For Si2GeC5 (Cm), the strain along [100] under uniaxial stress giving a density of 4.10 g/cm³ within 0.01 g/cm³ is sought through r2SCAN calculations in VASP. Runs are available at -2, -1, 0, +1 and +2 % and at no intermediate values.

Starting from 0 %, the result is 4.13 g/cm³.

The value so far is too high. Since stretching a crystal usually lowers its density, the next run uses +1 % and gives 4.10 g/cm³.

The result agrees with the target of 4.10 g/cm³ within the tolerance, and the search is complete.